Which of 11 crystals of space group Cm has a formation energy of -0.1822 eV/atom within 0.0200 eV/atom? Candidates are calculated one after the other with PBE+D3(BJ) in VASP.

Values of mean nearest-neighbour distance for each candidate, from earlier calculations, are listed below.

| candidate | mean nearest-neighbour distance (Å) |
|---|---|
| Cd2SbPS6 | 2.2992 |
| Be2I3Br | 2.3029 |
| Bi4Sb2Te6Se3 | 2.9952 |
| W3Se2S4 | 2.4343 |
| Re4Se3S5 | 2.4191 |
| ZrPtTeSe3 | 2.5858 |
| Bi4Te5Se | 2.9461 |
| Ga8TeSe6S | 2.4554 |
| AsPTeSe2 | 2.5164 |
| HgSnSe2 | 2.6644 |
| ReMoS4 | 2.3860 |

Earlier results for crystals of space group Cm show that those with a larger mean nearest-neighbour distance mostly have a higher formation energy. This guides the choice of candidates.

First run: ReMoS4, with a formation energy of -0.7055 eV/atom.

Too low. Moving to a larger mean nearest-neighbour distance, the next run is Bi4Te5Se (mean nearest-neighbour distance 2.9461 Å), with a result of -0.1884 eV/atom.

Bi4Te5Se meets the target with -0.1884 eV/atom, after two runs.